The aim is to identify, among 10 crystals of four elements, a crystal whose maximum zone-centre phonon frequency without LO shift is 423.18 cm⁻¹ within 6.00 cm⁻¹. Calculations with Stillinger-Weber in LAMMPS are performed on one candidate at a time.

Earlier calculations provide the bulk modulus of each candidate, as listed in the following table.

| candidate | structure | bulk modulus (GPa) |
|---|---|---|
| Zn4TeSe2S | I-4 | 76 |
| ZnCdTeSe | Pmm2 | 56 |
| Zn4Cd2Te3S3 | Cm | 71 |
| Zn3Hg2Se2S3 | R3m | 75 |
| ZnCd2HgTe4 | P3m1 | 46 |
| Zn5HgTe5S | Cm | 63 |
| Cd6Te2SeS3 | P3m1 | 51 |
| Zn3CdTe3S | Pm | 60 |
| Zn3Hg3TeS5 | P3m1 | 88 |
| Zn6Te2SeS3 | P3m1 | 100 |

Prior results for crystals of four elements suggest that the maximum zone-centre phonon frequency without LO shift is mostly higher where the bulk modulus is higher, and the search makes use of this relation.

The initial candidate, Zn5HgTe5S, gives a value of 397.98 cm⁻¹.

This result is too low, so a crystal with a higher bulk modulus is taken next: Zn4Cd2Te3S3, whose bulk modulus is 71 GPa. It gives 425.60 cm⁻¹.

With 425.60 cm⁻¹, Zn4Cd2Te3S3 satisfies the target of 423.18 cm⁻¹, after two runs.